Matching a set formation energy among crystals of three elements

Which of 8 crystals of three elements has a formation energy of −1.04 eV/atom, within 0.08 eV/atom? The formation energy is calculated with r2SCAN in VASP, one candidate at a time. Known mean nearest-neighbour distance of the candidates, from earlier calculations, is listed below.

| candidate | mean nearest-neighbour distance (Å) |
|---|---|
| Zr5HfN6 (C2/m) | 2.269 |
| Ge3Sn2Pb3 (P3m1) | 2.726 |
| TaNb3Rh12 (Im-3m) | 2.736 |
| ZnGa2S4 (I-4) | 2.292 |
| SnSiO4 (Pmmm) | 1.874 |
| Ge3SnTe4 (P4/mmm) | 2.981 |
| BaMoSe4 (I4_1/a) | 2.490 |
| Ta10Si3Ge3 (Fmm2) | 2.597 |

Earlier results for crystals of three elements show that those with a larger mean nearest-neighbour distance mostly have a higher formation energy. This guides the choice here.

Calculated first, Zr5HfN6 has a formation energy of −1.99 eV/atom. Too low. Next comes Ta10Si3Ge3, with a larger mean nearest-neighbour distance of 2.597 Å, giving −0.51 eV/atom. On a straight line through the last two points, the target lies near a mean nearest-neighbour distance of 2.480 Å. BaMoSe4 (2.490 Å) is nearest and yields −1.00 eV/atom. That matches the target of −1.04 eV/atom, so this is the crystal sought. The search ends after three runs.